## Screening crystals of space group F222 for a specified lattice parameter b

The search covers 9 crystals of space group F222, of which one with a lattice parameter b of 8.161 Å, to within 0.100 Å, is required. Each candidate is calculated individually with PBE in GPAW 26.7.0.

The following table lists the candidates together with their known mean atomic mass.

| candidate | mean atomic mass (u) |
|---|---|
| TiTaGe4 | 87 |
| TiTaSi4 | 57 |
| NbAl4Mo | 49 |
| TiNbSi4 | 42 |
| TiVSi4 | 35 |
| GaIn3Te2Se2 | 103 |
| ZnCdBi4 | 169 |
| ZrNiSi2Ge2 | 59 |
| ScVGe4 | 64 |

In earlier results for crystals of space group F222, the mean atomic mass and the lattice parameter b mostly rise together, those with a higher mean atomic mass having a larger lattice parameter b. This serves as a guide to the choice.

1. The search begins with ScVGe4, whose lattice parameter b is calculated to be 8.719 Å.
2. Being too high, this value points to a crystal with a lower mean atomic mass. NbAl4Mo, with 49 u, is calculated next and gives 8.433 Å.
3. A straight line through the preceding two results meets the target at a mean atomic mass of approximately 35 u. The candidate closest to this is TiVSi4, with 35 u, and it yields 8.139 Å.

This identifies the crystal sought, and the search concludes after three runs.